Screening films that contain magnesium for a prescribed ionisation energy

A crystal with an ionisation energy of 6.0 eV, within 0.1 eV, is sought among 10 films that contain magnesium. One candidate at a time is calculated with PBEsol in SIESTA 5.4.2. The geometries used here come from an earlier relaxation with r2SCAN. Earlier calculations provide the band gap for every candidate. The following table collects these values.

```
candidate	crystal structure	film	band gap (eV)
MgPbSeS(11-20)	P-6m2	3.9 Å	1.99
Mg4ZnO5(100)	C2/m	17.2 Å	0.28
KMgNiIO6(11-20)	P312	5.2 Å	0.15
BaMgC2O6(11-20)	R-3m	7.5 Å	3.86
MgScGaO4(11-20)	R3m	4.9 Å	3.11
MgZn4O5(110)	I4/mmm	6.4 Å	1.32
MgH2(001)	rutile	4.5 Å	2.92
MgZn4SeS4(11-20)	R3m	3.9 Å	3.16
Mg5ZnO6(100)	C2/m	6.3 Å	3.31
MgZnO2(001)	I4_1/amd	4.3 Å	1.51
```

Earlier results for films that contain magnesium show that those with a larger band gap mostly have a higher ionisation energy. This guides the choice among the candidates.

The first candidate is Mg4ZnO5(100), with an ionisation energy of 4.0 eV.

The value lies below the target. The next choice is BaMgC2O6(11-20), with a larger band gap of 3.86 eV. It gives 6.0 eV.

This crystal is the one that was sought. Its value matches the target of 6.0 eV within the tolerance.